Finding the strain along [0001] under uniaxial stress that gives SrBi2O6 (P-31m) the band gap we want

We run FLEUR MaX-R8.1 with PBE on SrBi2O6 (P-31m) and change the strain along [0001] under uniaxial stress until the band gap lands on 1.380 eV, within 0.010 eV. The geometry comes from another method: we relax each crystal structure with PBEsol before computing anything else. We can only run calculations at -3, -1.5, 0, +1.5 and +3 %, so those are the settings we have to work with.

We start at 0 % and get 1.333 eV.

That is too low, and one run doesn't tell us which way to go, so we try +1.5 % next, which gives 1.379 eV. We are within the tolerance now, so we can stop. In total it takes two runs.